Tuning the band gap of GaInP2 (P3m1) through the share of Ga replaced by Al

This search seeks the share of Ga replaced by Al for which the band gap of GaInP2 (P3m1) equals 1.190 eV within 0.030 eV. All runs are PBEsol calculations in Quantum ESPRESSO. Only the settings 0, 25, 50, 75 and 100 % are available for calculation.

Starting at 100 %, the result is 1.517 eV.

At the starting setting, which lies at one end of the range, the value came out too high. All remaining candidates lie on one side of this setting. Of these, 50 % was run next. Its result is 1.187 eV. This result matches the target of 1.190 eV within the tolerance. The search ends here, after two runs.